## A survey of crystals that contain silver for a chosen mean nearest-neighbour distance

Out of 12 crystals that contain silver, we look for a crystal whose mean nearest-neighbour distance comes to 2.784 Å, allowing 0.030 Å. Its mean nearest-neighbour distance is computed candidate by candidate with PBE in Quantum ESPRESSO 7.5. Each candidate's mean atomic mass, known beforehand, appears in the table that follows.

```
candidate    structure  mean atomic mass (u)
TiAgRuW           P4mm                 110.2
AgRhRu2           P3m1                 103.2
CoAg3             R-3m                  95.6
Y2GaAg          P4/mmm                  88.9
Al6Co3AgRu2      P-3m1                  54.1
LiAg2            P-3m1                  74.2
InCuAg2           Pmm2                  98.5
Rb2TiAgF6        Fm-3m                  44.1
Na2InAgH4O4      I-42m                  28.1
AlCu2Ag        Heusler                  65.5
Ag2PbO2           C2/c                  91.0
Al2CuAg            R3m                  56.3
```

Since earlier results for crystals that contain silver show that a higher mean atomic mass mostly goes with a larger mean nearest-neighbour distance, the mean atomic mass of each candidate serves as a guide in choosing which one to try.

1. For the first candidate, Al6Co3AgRu2, the mean nearest-neighbour distance is found to be 2.509 Å.
2. Since the value lies below the target, we turn to a crystal with a higher mean atomic mass, namely LiAg2 with 74.2 u, and obtain 2.774 Å.

This crystal is therefore the one the search was looking for.